**Which of the crystals of space group R3 has the effective hole mass we want?**

The search here runs through 11 crystals of space group R3, looking for an effective hole mass of 0.41 mₑ within 0.09 mₑ. Each candidate is calculated in turn with r2SCAN, using VASP. Previous calculations supply the band gap for all of the candidates, collected here.

| candidate | band gap (eV) |
|---|---|
| K6NbPSe8 | 2.241 |
| LuAl2GaO6 | 4.730 |
| Sc2SnPbO6 | 2.787 |
| Li7TaO6 | 4.976 |
| K6NbAsSe8 | 1.770 |
| Rh3IrSb4Se4 | 0.835 |
| LiTi2BiO6 | 3.002 |
| Si5Ge2PbC4 | 0.329 |
| AlGa2InS6 | 1.490 |
| K6NbSbSe8 | 1.883 |
| Ga2BN3 | 3.014 |

Previous results offer a hint for crystals of space group R3: where the band gap is larger, the effective hole mass is mostly larger too.

First up is Li7TaO6, with a result of 1.20 mₑ. Above the target, then. Next in line is Ga2BN3, chosen for its smaller band gap of 3.014 eV, and it gives 0.62 mₑ. A straight line through the last two results puts the target at a band gap of about 2.304 eV. Of the candidates left, K6NbPSe8 comes nearest (2.241 eV), and it gives 1.33 mₑ. Against expectation, K6NbPSe8 lands further from the target. Clearly band gap alone does not decide the outcome, and the search continues. Since the value is above the target, Rh3IrSb4Se4 follows, its band gap of 0.835 eV being smaller. It returns 0.36 mₑ. That matches the target of 0.41 mₑ, so this crystal is the one sought.